The task is to find, among 15 crystals that contain cobalt, a crystal with a density of 7.537 g/cm³, within 0.300 g/cm³. Candidates are calculated one at a time with PBE in the unnamed plane-wave code.

Known values of mean atomic mass for all candidates are given below.

\begin{tabular}{lrr}
\hline
candidate & structure & mean atomic mass (u) \\
\hline
NbCo3Ir3Mo & Pm & 118 \\
La2HfCoO6 & Fm-3m & 61 \\
Co9Cu & Amm2 & 59 \\
NbCoSi2 & P4/mmm & 52 \\
Fe4Co & I4/m & 56 \\
Fe2CoSi & P4/mmm & 50 \\
Fe2Co5 & C2/m & 58 \\
CoRu & R-3m & 80 \\
MnCo2Ni & Pmm2 & 58 \\
FeCoSi4 & P4/mmm & 38 \\
Li4VMnCo2P4 & I-42m & 31 \\
Mn2GaTlCo4 & R-3m & 77 \\
Mn3Co3SbAsP & P-6 & 63 \\
TiAl2CoAg2 & Amm2 & 63 \\
Al6CoIr5 & Cmmm & 98 \\
\hline
\end{tabular}

The choice of candidates follows a trend seen in earlier results for crystals that contain cobalt, where a higher mean atomic mass mostly goes with a higher density. The search starts with NbCo3Ir3Mo, which gives 14.529 g/cm³. The result is too high. The next candidate, La2HfCoO6, has a lower mean atomic mass (61 u) and gives 7.705 g/cm³. The search ends here, since this crystal meets the target within the tolerance.